## Finding the biaxial strain in the (001) plane at which CoB (Pnma) reaches a target strain normal to the plane

Goal: find the biaxial strain in the (001) plane that gives CoB (Pnma) a strain normal to the plane of 1.4 %, to within 0.1 %. Method: LDA in VASP. Only -1.6, -0.8, +0.8 and +1.6 % can be used as settings.

Starting at -0.8 % gives 0.7 %. So far the value is too low. Physics helps here: a crystal that is stretched in a plane usually gets thinner across it. The next run therefore uses -1.6 % and gives 1.4 %. This meets the target of 1.4 %. The search took two runs.